At what volume per atom does the pressure of AlN (rock salt) reach 20 GPa, to within 2 GPa? This question is addressed here by calculations with r2SCAN+rVV10 in VASP. The set of settings at which calculations were possible is limited to 7.709, 7.955, 8.194, 8.693 and 8.939 Å³.

At 8.693 Å³, the initial run yields -15 GPa. At this stage the result is too low. It is known that a smaller volume means a higher pressure, and the search therefore moves to 7.955 Å³. This setting gives 8 GPa. Drawing a straight line through the two most recent results suggests about 7.57 Å³. The run is therefore made at 7.709 Å³, the nearest available setting, and yields 19 GPa. The result is therefore within the tolerance, and the search concludes.

The following table gathers the runs described in this section, listed in the order in which they were performed.

| volume per atom (Å³) | pressure (GPa) |
|---|---|
| 8.693 | -15 |
| 7.955 | 8 |
| 7.709 | 19 |